## Screening lead-doped crystals by substitution energy

Using VASP at the PBE level, we looked for a crystal among 13 lead-doped crystals whose substitution energy is 8.48 eV, within 0.30 eV, one calculation at a time. The distance to the site's neighbours of each candidate is already known from earlier calculations:

| candidate | crystal structure | defect | mean distance to neighbours (Å) |
|---|---|---|---|
| Y2Sc3In2N7 | Imm2 | Pb-doped, cell of 28 atoms | 2.50 |
| AlBN2 | P-4m2 | Pb-doped, cell of 32 atoms | 2.16 |
| Ga6AsN5 | P31m | Pb-doped, cell of 36 atoms | 2.34 |
| TaNbWP3 | P3m1 | Pb-doped, cell of 24 atoms | 2.72 |
| PdBi | NiAs type | Pb-doped, cell of 32 atoms | 2.89 |
| K2NaCl3 | P-3m1 | Pb-doped, cell of 24 atoms | 3.13 |
| Al3Ga2InN6 | Cm | Pb-doped, cell of 24 atoms | 2.23 |
| In6SbP5 | Pm | Pb-doped, cell of 24 atoms | 2.74 |
| AlAgTe2 | R3m | Pb-doped, cell of 28 atoms | 3.16 |
| LaSbTe | Cmme | Pb-doped, +0.8% biaxial strain in the (110) plane, cell of 24 atoms | 3.36 |
| Ti2InFe4As | R-3m | Pb-doped, cell of 32 atoms | 2.80 |
| AlN | wurtzite | Pb-doped, −1.5% biaxial strain in the (0001) plane, cell of 36 atoms | 2.23 |
| YSc2In2N5 | R-3m | Pb-doped, cell of 30 atoms | 2.47 |

Earlier results for lead-doped crystals suggest that the substitution energy is mostly lower where the distance to the site's neighbours is larger, and the search uses this as a guide. The search starts with Pb-doped Ga6AsN5, giving 2.91 eV. Since the value falls short, we chose Pb-doped AlBN2, with a smaller distance to the site's neighbours of 2.16 Å, and obtained 8.66 eV. This is the crystal sought, so the search ends here.